# Selection among crystals that contain lead by minimum direct gap

The aim is to identify which of 11 crystals that contain lead has a minimum direct gap of 0.6 eV, within 0.1 eV. The minimum direct gap is calculated for one candidate at a time, using r2SCAN in VASP. The crystal structures used in these calculations had previously been relaxed with PBEsol. The following table lists the candidates and their known mean atomic mass.

```
candidate                  mean atomic mass (u)
V2Pb3O8 (C2)                              65.50
PtPb4O6 (R-3c)                           101.81
Ba3Nb2PbO9 (P6_3/mmc)                     63.27
SnPbBi2O6 (R32)                           83.99
Sr2TiPbO6 (P4/mmm)                        52.63
ZrAl2PbO6 (P4/mmm)                        44.84
ZrSnPb2O6 (Amm2)                          72.03
Ta2PbO6 (P-31m)                           73.90
Sr2HfPbO6 (Fm-3m)                         65.69
Pb2SeS (P4/nmm)                          131.36
PbZrO3 (cubic perovskite)                 69.28
```

In earlier results for crystals that contain lead, those with a higher mean atomic mass have mostly shown a smaller minimum direct gap. The search makes use of this relation when selecting candidates.

The first candidate is ZrSnPb2O6, whose minimum direct gap comes out as 2.8 eV. As the result is too high, a candidate with a higher mean atomic mass is taken next. For Pb2SeS (131.36 u), the calculation gives 0.5 eV. The value agrees with the target of 0.6 eV within the tolerance, so this crystal is the one being looked for.